# Adjusting isotropic strain to reach a chosen band gap for C (diamond)

For C (diamond), at which isotropic strain does the band gap come to 4.48 eV within 0.03 eV? This is settled by r2SCAN calculations in the unnamed code. The set-up allows -5.36, -1.7, 0 and +3.17 % only, so any answer has to come from one of these.

Starting at 0 %, the result is 4.36 eV. Too low so far. A second run at -5.36 % is needed to see which way to move. Result: 4.77 eV. Drawing a straight line through the last two points puts the target near -1.6 %. We run the nearest available setting, -1.7 %, and get 4.49 eV. Inside the tolerance, so no further runs are needed. Three runs in all.